# A target ionisation energy among films that contain oxygen

The aim is to find which of 12 films that contain oxygen has an ionisation energy of 4.30 eV, within 0.08 eV. The ionisation energy is calculated for one candidate at a time with r2SCAN in VASP. The calculations used crystal structures that had been relaxed beforehand with PBE.

For each candidate, the band gap was already available from earlier calculations:

| candidate | crystal structure | film | band gap (eV) |
|---|---|---|---|
| MgTi2O5(001) | Cmcm | 15.2 Å | 2.555 |
| Ba2CaMoO6(110) | Fm-3m | 12.0 Å | 2.348 |
| Al2O3(010) | Pnnm | 9.7 Å | 3.749 |
| BaAgO2(001) | – | 9 Å, Ba at the surface | 0.963 |
| NaLaSeO(11-20) | R3m | 6.0 Å | 2.243 |
| Mg3Zn2O5(110) | I4/mmm | 6.4 Å | 2.619 |
| NaAgO(110) | half-Heusler | 8.1 Å | 0.288 |
| Pb2O3(010) | P2_1/c | 11.5 Å | 1.095 |
| V2Mn2O7(110) | C2/m | 10.2 Å | 1.111 |
| Bi2SeO2(101) | I4/mmm | 11.2 Å | 1.663 |
| Li2AlGaO4(010) | C2/m | 7.2 Å | 3.076 |
| Bi2TeO2(101) | I4/mmm | 7.7 Å | 1.170 |

Among films that contain oxygen, a larger band gap has mostly come with a higher ionisation energy in earlier results. The search used this to decide which candidate to try.

For the first candidate, Li2AlGaO4(010), the result is 6.12 eV. The value lies above the target. The next candidate, Bi2SeO2(101), has a smaller band gap of 1.663 eV and gives 4.76 eV. The last two results give a linear estimate of about 1.185 eV for the band gap. Among the candidates left, Bi2TeO2(101) is closest with 1.170 eV, and its result is 4.35 eV. The result matches the target of 4.30 eV within the tolerance, so this crystal is the one sought.